Out of 12 films with (100) faces, I wanted one whose ionisation energy came to 4.7 eV within 0.1 eV. I ran PBEsol calculations in GPAW, one candidate after another.

I started from the band gap values that earlier calculations had produced for the candidates:

```
candidate       crystal structure             film  band gap (eV)
ZnCd2Te3(100)               I-4m2            6.7 Å          1.484
Mg2Zn3Te5(100)               Imm2            8.8 Å          2.095
Ag3PS4(100)                Pmn2_1            3.8 Å          1.785
GaIn3Te4(100)               I-42m            8.3 Å          0.402
SiGeO4(100)                  Cmmm           12.1 Å          2.845
CdSO4(100)                 Pmn2_1            9.8 Å          2.941
In2PBr(100)                Pmn2_1            6.2 Å          0.310
Mg3H2Cl4(100)              I4/mmm           10.9 Å          4.111
BaBiBrO2(100)                I4mm            6.1 Å          1.578
Si3Ge(100)                   Fmm2  5.8 Å, H-capped          1.583
InB2P3(100)                  Imm2            3.4 Å          1.485
BaHCl(100)                 P4/nmm            4.3 Å          3.770
```

In earlier results for films with (100) faces, the ionisation energy was mostly higher when the band gap was larger, which I used to pick the next candidate.

The first candidate was Ag3PS4(100), and its ionisation energy came out as 5.3 eV.

Since the value was too high, I went for ZnCd2Te3(100), with a smaller band gap of 1.484 eV. It came out at 5.2 eV.

Too high, so I moved to a smaller band gap and tried GaIn3Te4(100), whose band gap is 0.402 eV. The result was 5.0 eV.

The result was above the target, so the next candidate needed a smaller band gap. I chose In2PBr(100) (0.310 eV), which gave 4.7 eV.

That matched the target of 4.7 eV within the tolerance, which made this crystal the answer.